This report covers a search among 11 crystals that contain niobium for a mean nearest-neighbour distance of 1.9652 Å within 0.0300 Å. Each candidate is calculated separately with LDA in SIESTA 5.4.2.

For guidance, the mean atomic mass of each candidate is known and tabulated here.

| candidate | structure | mean atomic mass (u) |
|---|---|---|
| Nb2O5 | Pmmn | 38.0 |
| Ta3Nb2VN6 | P3 | 72.0 |
| Ti2NbGe6 | C222 | 69.4 |
| TaNbIr6 | Fm-3m | 178.4 |
| Nb2SeS3 | P3m1 | 60.2 |
| NbS2 | P6_3/mmc | 52.3 |
| Hf2Nb3N5 | I4/mmm | 70.6 |
| Y2TaNbO8 | P2 | 48.3 |
| NbCrO4 | Cmmm | 34.8 |
| NbSiSnC | P3m1 | 62.9 |
| NbS | rock salt | 62.5 |

Guiding rule, from earlier results for crystals that contain niobium: the mean atomic mass and the mean nearest-neighbour distance mostly rise together, so a higher mean atomic mass points to a larger mean nearest-neighbour distance.

First candidate: Nb2SeS3. Calculated mean nearest-neighbour distance: 2.4764 Å.

This is too high, so a crystal with a lower mean atomic mass is next: NbCrO4, with 34.8 u. It gives 1.9404 Å.

This crystal meets the target, and no further candidates need to be checked.